### The biaxial strain in the (0001) plane needed for a chosen minimum optical phonon frequency in AuSn (NiAs type)

The question is at which biaxial strain in the (0001) plane the minimum optical phonon frequency of AuSn (NiAs type) reaches 57.1 cm⁻¹, within 1.0 cm⁻¹. We answer it with HSE06 calculations in the unnamed plane-wave code. Any run has to use one of -2.4, -1.2, 0, +1.2 and +2.4 %. Settings in between are not available.

At 0 % the result is 52.3 cm⁻¹.

The value falls short, but one run gives no direction. At -1.2 % we get 57.0 cm⁻¹.

That is inside the tolerance. No further runs are needed.